### Target density among crystals of space group Pmm2

Among 13 crystals of space group Pmm2, one with a density of 4.307 g/cm³, within 0.200 g/cm³, is sought. Candidates are calculated one at a time with MACE-MPA-0 in MACE.

Known mean atomic mass of the candidates:

<table>
<tr><th>candidate</th><th>mean atomic mass (u)</th></tr>
<tr><td>Mn2FeCo3Ni6</td><td>57.89</td></tr>
<tr><td>Ni2CuSn</td><td>74.91</td></tr>
<tr><td>KInSO</td><td>50.49</td></tr>
<tr><td>TiTaGe2</td><td>93.52</td></tr>
<tr><td>AlGa3Bi3P</td><td>111.76</td></tr>
<tr><td>KInSeO</td><td>62.22</td></tr>
<tr><td>BaCaHf2O6</td><td>63.04</td></tr>
<tr><td>AlNi6Bi</td><td>73.52</td></tr>
<tr><td>ZnCdCu2O4</td><td>46.11</td></tr>
<tr><td>Mg2Zn2Te3Se</td><td>80.14</td></tr>
<tr><td>Sr2ZrTiO6</td><td>41.03</td></tr>
<tr><td>Al2GaBN4</td><td>23.82</td></tr>
<tr><td>Ta3Nb3Sn2</td><td>132.37</td></tr>
</table>

In earlier results for crystals of space group Pmm2, the density is mostly higher where the mean atomic mass is higher. Candidates are chosen accordingly.

The first candidate is TiTaGe2, with a density of 9.480 g/cm³.

To bring the value down, Sr2ZrTiO6 with a lower mean atomic mass (41.03 u) is calculated next: 4.936 g/cm³.

A straight line through the last two points calls for a mean atomic mass of about 33.76 u. Al2GaBN4, whose mean atomic mass is 23.82 u, comes nearest and gives 4.127 g/cm³.

With the result inside the tolerance of the target, this crystal is the one sought. The search took three runs.